Which of these 12 crystals that contain germanium has a band gap of 1.07 eV, within 0.10 eV? We calculate the band gap one candidate at a time, using TASK in GPAW. The crystal structures were relaxed beforehand with PBEsol.

The table lists the known mean atomic mass of each candidate.

| candidate | mean atomic mass (u) |
|---|---|
| Ge4Te2SeS (Pm) | 82.1 |
| Cd2Ge2As3P (C2) | 78.2 |
| SiGe5N8 (I-4) | 35.9 |
| SiGeSn2O8 (Pmmm) | 38.8 |
| GePb2Se3 (P3m1) | 120.7 |
| SiGe3 (P3m1) | 61.5 |
| Si4GePb (Imm2) | 65.4 |
| Si3Ge3N8 (C2) | 29.6 |
| Ge5SnN8 (I-4) | 42.4 |
| Cs2GeI6 (Fm-3m) | 122.2 |
| GeSe2 (P3_121) | 76.9 |
| GeAs2CO (Cc) | 50.1 |

Earlier results for crystals that contain germanium show that a higher mean atomic mass mostly goes with a smaller band gap. This guides the choice.

Run 1 is Si3Ge3N8. The band gap comes out at 4.24 eV. The result is above target. We move to a higher mean atomic mass and pick GePb2Se3 (120.7 u). Result: 0.63 eV. Too low. Next is a crystal with a lower mean atomic mass: Ge4Te2SeS, at 82.1 u. It gives 0.25 eV. The result for Ge4Te2SeS moved away from the target, against the rule of thumb. The mean atomic mass does not decide alone. The search continues. A crystal with a lower mean atomic mass was required, since the result was too low. For Si4GePb, with 65.4 u, the calculation yielded 0.43 eV. Below target. Next candidate: GeAs2CO, whose mean atomic mass is lower at 50.1 u. Result: 1.06 eV. The target was 1.07 eV. This crystal meets it, so the search stops.